Calculations with PBE in Quantum ESPRESSO are used to find, among 10 crystals with the rock-salt structure, a crystal whose product of resistivity and mean free path equals 23.007 ×10⁻¹⁶ Ω m² to within 1.000 ×10⁻¹⁶ Ω m². Only one candidate is calculated at a time. The Fermi velocity of each candidate, known from earlier calculations, is listed in the following table.

<table>
<tr><th>candidate</th><th>mean Fermi velocity (×10⁵ m/s)</th></tr>
<tr><td>YS</td><td>8.56</td></tr>
<tr><td>TiC</td><td>5.70</td></tr>
<tr><td>TaC</td><td>9.50</td></tr>
<tr><td>ScBi</td><td>6.09</td></tr>
<tr><td>ScSe</td><td>6.30</td></tr>
<tr><td>TiN</td><td>7.04</td></tr>
<tr><td>HfN</td><td>10.56</td></tr>
<tr><td>ScS</td><td>7.12</td></tr>
<tr><td>ScSb</td><td>6.62</td></tr>
<tr><td>TiGe</td><td>3.50</td></tr>
</table>

Candidates were chosen with reference to earlier results for crystals with the rock-salt structure, which show that a higher Fermi velocity mostly goes with a smaller product of resistivity and mean free path. For TiN, the first candidate, the product of resistivity and mean free path is calculated to be 6.054 ×10⁻¹⁶ Ω m². Since the value is too low, the search moves to a lower Fermi velocity. For TiC, with 5.70 ×10⁵ m/s, 23.124 ×10⁻¹⁶ Ω m² is obtained. This crystal is thus the one sought, and no further candidates were calculated. In total, two runs were made.